## Pressure required for a given mean nearest-neighbour distance in SiGe2C (P3m1)

The pressure at which SiGe2C (P3m1) attains a mean nearest-neighbour distance of 2.077 Å, within 0.004 Å, is sought through calculations with LDA in GPAW 26.7.0. The computed data cover only the settings 0, 4, 8, 12 and 16 GPa.

Run one, at 12 GPa, gives 2.059 Å.

The value so far is too low. Since pressure usually brings the atoms closer together, the next run uses 4 GPa, which gives 2.093 Å.

A straight line through the last two runs reaches the target at about 7.8 GPa, and the nearest available setting, 8 GPa, gives 2.075 Å.

As this lies within the tolerance, no further runs are needed. The search took three runs.